Calculations with PBE in GPAW were used to find the biaxial strain in the (001) plane at which the band gap of MgSeO4 (Cmcm) came to 2.89 eV, to within 0.01 eV. Runs were available for -1.5, 0, +1.5 and +3 %, and only for these.

Starting at +3 %, the calculation returned 2.80 eV.

The value from the first run was too low. That run had used an extreme setting, so all remaining settings lay on one side of it, and 0 % came next, giving 2.97 eV.

A straight line through the last two runs reached the target at about +1.4 %. The nearest available setting was +1.5 %, which gave 2.89 eV.

The result lay within the tolerance of the target, so no further runs were made.

All runs are collected in the table below, in the sequence in which they were performed.

```
strain (%)	band gap (eV)
3	2.80
0	2.97
1.5	2.89
```